The task is to find the pressure at which Ni3Ge (Cu3Au type) has a mean nearest-neighbour distance of 2.4832 Å, within 0.0030 Å, using PBEsol in the unnamed plane-wave code. Calculations are available only at 0, 4, 8 and 12 GPa.

The search starts at 0 GPa, which gives 2.4925 Å. The value so far is too high. Since pressure usually brings the atoms closer together, the next setting is 8 GPa, which gives 2.4646 Å.

A linear estimate from the last two runs puts the target near 2.7 GPa. The closest available setting is 4 GPa, which gives 2.4780 Å. The search ends without a match. Settings 0 GPa and 4 GPa are neighbours whose results enclose 2.4832 Å, yet both miss the tolerance. The best available is 4 GPa (2.4780 Å), and interpolating between the two gives about 2.6 GPa.